The task was to find which of 15 crystals that contain oxygen had a band gap of 2.417 eV, within 0.200 eV. The band gap was calculated with PBE+D3 in CP2K 2026.2 for one candidate at a time. Before these calculations, all structures had been relaxed with PBE. The mean atomic mass of each candidate was already known and is listed in the following table.

\begin{tabular}{lr}
\hline
candidate & mean atomic mass (u) \\
\hline
LaLuO3 (P3m1) & 72.4 \\
RbAg3O2 (P-3m1) & 73.5 \\
MgZn3O4 (R-3m) & 35.6 \\
SrCaSn2O6 (I-42m) & 46.1 \\
MgZn3O4 (P3m1) & 35.6 \\
MgZnAl4O8 (F-43m) & 23.3 \\
Mg5ZnO6 (C2/m) & 23.6 \\
MgAl4SnO8 (F-43m) & 27.1 \\
GeSnO4 (I4\_1md) & 42.6 \\
Si2Sb2O (I4/mmm) & 63.1 \\
Al3GaO6 (R32) & 24.7 \\
SiCO4 (Cc) & 17.3 \\
ZnSnO3 (R32) & 46.4 \\
Zn2AlGaIn2O8 (C2/m) & 41.8 \\
MgSnO2 (P4/nmm) & 43.8 \\
\hline
\end{tabular}

Since earlier results for crystals that contain oxygen mostly paired a higher mean atomic mass with a smaller band gap, this was used to decide which candidate to try.

I started with MgZn3O4 (R-3m), which gave 1.385 eV.

Since the result was below the target, I moved to a lower mean atomic mass and took Al3GaO6 (24.7 u). This gave 4.494 eV.

This was too high, so a crystal with a higher mean atomic mass was chosen next: MgAl4SnO8, whose mean atomic mass was 27.1 u. It gave 1.538 eV.

After three runs, the search ended without a match. Based on the results so far and the rule that guided the search, the wanted crystal should have had a mean atomic mass between 24.7 u and 27.1 u, but none of the untried candidates fell in that range. The closest result was that of MgAl4SnO8, at 1.538 eV.